At which strain along [010] under uniaxial stress does the volume per atom of NbVO5 (Cc) reach 11.339 Å³, within 0.008 Å³? This is answered with PET-OMAD-S calculations in UPET. The available settings are limited to 0, +1, +2 and +3 %.

Starting at 0 %, the calculation gives 11.178 Å³.

The result so far is too low, and stretching a crystal usually gives it more volume. This points to +1 %, which gives 11.232 Å³.

A straight line through the last two runs reaches the target at about +3.0 %. The nearest available setting, +3 %, gives 11.336 Å³.

This is within tolerance. The search ends.